Among 15 films with (110) faces, which one has an electron affinity of 1.4 eV? The tolerance is 0.1 eV. Candidates are calculated one after another with WC in SIESTA.

The candidates and their mean nearest-neighbour distances, known from earlier calculations, are shown in the table below.

| candidate | crystal structure | film | mean nearest-neighbour distance (Å) |
|---|---|---|---|
| BaCdTe2(110) | – | 10 Å, Cd at the surface | 3.0769 |
| NbBO4(110) | I4_1/amd | 6.5 Å | 1.5793 |
| InBi(110) | zinc blende | 12.1 Å | 2.9158 |
| BaPbTe2(110) | – | 10 Å, Pb at the surface | 3.2161 |
| BaSrTe2(110) | – | 10 Å, Sr at the surface | 3.2724 |
| K2IBr(110) | P4/mmm | 8.9 Å | 3.4318 |
| SrTe(110) | rock salt | 9.5 Å | 3.2051 |
| SnS2(110) | I-42d | 11.7 Å | 2.3941 |
| CdCN2(110) | I-42d | 6.9 Å | 1.4712 |
| FeN(110) | zinc blende | 6.0 Å | 1.7640 |
| CuInS2(110) | I-42d | 5.9 Å | 2.2995 |
| GeSnTe2(110) | P4/mmm | 12.2 Å | 2.8853 |
| GaAs(110) | zinc blende | 12.1 Å | 2.4583 |
| BaTe(110) | – | 10 Å, Ba at the surface | 3.3519 |
| CdS(110) | zinc blende | 4.1 Å | 2.4575 |

Earlier results for films with (110) faces show that those with a larger mean nearest-neighbour distance mostly have a smaller electron affinity. This trend guides the choice of candidates.

The calculation for InBi(110) comes first. It yields 3.9 eV.

Too high, so we move to a larger mean nearest-neighbour distance. The candidate is BaTe(110), at 3.3519 Å. The calculation yields 1.7 eV.

From a linear estimate through the last two points, the target lies at a mean nearest-neighbour distance of about 3.4114 Å. K2IBr(110), at 3.4318 Å, comes closest and returns 1.4 eV.

This crystal meets the requirement. The search ends after three runs.